Which of the crystals of space group P-62m comes closest to the target elastic constant C13

Which of 11 crystals of space group P-62m has an elastic constant C13 of 152.08 GPa, within 5.00 GPa? To answer this, we calculated the elastic constant C13 of the candidates one at a time, with MACE-MPA-0 in MACE 0.3.16.

For each of the candidates, the mean nearest-neighbour distance is available from previous calculations, as shown below.

```
candidate    mean nearest-neighbour distance (Å)
VGaP                                        2.49
Ni6BC2                                      2.01
Zr3Al3Cu2Pd                                 2.64
VFeB                                        2.15
Zr6ZnSb2                                    2.86
Pd6Si2Ge                                    2.49
Hf3P2S3                                     2.55
ThZnIr                                      2.80
TiNbGe                                      2.61
Li6NiPb2                                    2.74
Fe6Ge2B                                     2.27
```

Earlier results for crystals of space group P-62m show that those with a larger mean nearest-neighbour distance mostly have a lower elastic constant C13, and this was used to guide the choice of candidates.

1. We began with ThZnIr and obtained an elastic constant C13 of 103.51 GPa.
2. That was lower than wanted, so the search continued with TiNbGe, which has a smaller mean nearest-neighbour distance at 2.61 Å. Its result was 135.49 GPa.
3. The result was too low. We therefore chose a candidate with a smaller mean nearest-neighbour distance, Hf3P2S3 with 2.55 Å, and obtained 37.16 GPa.
4. Contrary to the trend we had relied on, Hf3P2S3 moved the result away from the target, which tells us that more than the mean nearest-neighbour distance is at work. We went on with the search. Since the value lay below the target, the next candidate was Ni6BC2, which has a smaller mean nearest-neighbour distance of 2.01 Å, and its calculation returned 200.53 GPa.
5. Following a straight line through the previous two results, we looked for a mean nearest-neighbour distance near 2.17 Å. The best match left was VFeB, with 2.15 Å, and it gave 155.87 GPa.

With this result the sought crystal had been found, and no further candidates were examined.